### Finding a crystal with a chosen density of states near the Fermi level among crystals of space group R-3m that contain sulfur

Among 10 crystals of space group R-3m that contain sulfur, I want one whose density of states near the Fermi level is 0.52 states/eV per atom, within 0.03 states/eV per atom. I run PBE in FLEUR, one candidate after another. I relaxed all crystal structures with PBEsol before these calculations.

The table gives the known mean atomic mass of every candidate.

| candidate | mean atomic mass (u) |
|---|---|
| Fe2SO | 39.94 |
| NaVS2 | 34.51 |
| Ni3Sn2S2 | 68.23 |
| Hg2SeS | 128.05 |
| TaVS2 | 74.00 |
| NbInS4 | 55.99 |
| Ta2CS | 101.49 |
| TiNbS4 | 44.84 |
| CuSbS2 | 62.36 |
| AuSbS2 | 95.71 |

Among crystals of space group R-3m that contain sulfur, a higher mean atomic mass has mostly gone with a lower density of states near the Fermi level in earlier results. This guides my choice. The first calculation, for AuSbS2, gives 0.29 states/eV per atom. Below target. The next choice is Ni3Sn2S2, with a lower mean atomic mass of 68.23 u, giving 0.50 states/eV per atom. That matches 0.52 states/eV per atom, so the search ends here.